### The density across crystals that contain titanium and the search for a desired value

To identify, among 10 crystals that contain titanium, a crystal with a density of 5.76 g/cm³ to within 0.10 g/cm³, HSE06 calculations in the unnamed plane-wave code are carried out for one candidate after another. Each candidate's mean atomic mass is known from the outset and appears in the table that follows.

| candidate | structure | mean atomic mass (u) |
|---|---|---|
| Ti2N | rutile | 36.58 |
| TiSi2 | Cmcm | 34.68 |
| Ba3Ti2TaO9 | P-3m1 | 55.51 |
| TiCr3N4 | Pm-3m | 32.49 |
| ZrTi2O | Cmmm | 50.74 |
| Ba3TiTa2O9 | P-3m1 | 64.38 |
| Ti3CrN4 | Pm-3m | 31.45 |
| TiO2 | rutile | 26.62 |
| BaTiO3 | P4mm | 46.64 |
| TiSi2 | Fddd | 34.68 |

Among crystals that contain titanium, a higher mean atomic mass has generally gone together with a higher density in earlier results. The search makes use of this. We begin with TiSi2 (Cmcm), which gives 4.11 g/cm³. The next candidate, ZrTi2O, has a higher mean atomic mass, namely 50.74 u, since the last result was too low. Its value is 5.76 g/cm³. This is the crystal that was looked for, and no further candidates need be examined.